## Density across crystals that contain nitrogen: search for a target value

Which of 12 crystals that contain nitrogen has a density of 16.16 g/cm³, within 0.40 g/cm³? We calculate the density for one candidate at a time with PBE in the unnamed code.

We already know the mean atomic mass of each candidate. The values follow.

| candidate | mean atomic mass (u) |
|---|---|
| AlGa2N3 (P3m1) | 34.7 |
| Zr3AlN4 (Pm-3m) | 44.6 |
| GaInBN3 (P1) | 39.6 |
| Al2B2N (I4/mmm) | 17.9 |
| ZnSn2N2 (Cmmm) | 66.2 |
| Ti2Ta3N5 (P-6m2) | 70.9 |
| Ga4AsN3 (Pm-3m) | 49.5 |
| Ta5N (P4/nmm) | 153.1 |
| Ca2SiN2 (P6/mmm) | 27.3 |
| Ga2AsN (P4/mmm) | 57.1 |
| Li3Si2N (P-62m) | 15.2 |
| AuW2N3 (Amm2) | 101.1 |

For crystals that contain nitrogen, earlier results indicate that the mean atomic mass and the density mostly rise together. The search therefore picks candidates by their mean atomic mass. We start with ZnSn2N2, which gives 4.41 g/cm³. Too low, so we turn to Ta5N, whose mean atomic mass of 153.1 u is higher. It gives 16.13 g/cm³. With this result, the crystal matches the target, and the search finishes.